We want to find the biaxial strain in its plane at which Mo2Se3S (single layer) has a mean nearest-neighbour distance of 2.447 Å, give or take 0.001 Å. The runs use PBEsol in GPAW. Only the settings -1.6, -0.8, 0, +0.8 and +1.6 % can be computed, and the search is restricted to these values.

At +1.6 %, the first calculation gives 2.463 Å. The result so far is too high, and stretching a crystal usually moves its atoms apart. On that basis the search continues with 0 %, which returns 2.452 Å. A straight line through the last two runs reaches the target at about -0.73 %. The nearest available setting is -0.8 %, which gives 2.447 Å. That is close enough to the target of 2.447 Å, and the search stops after three runs.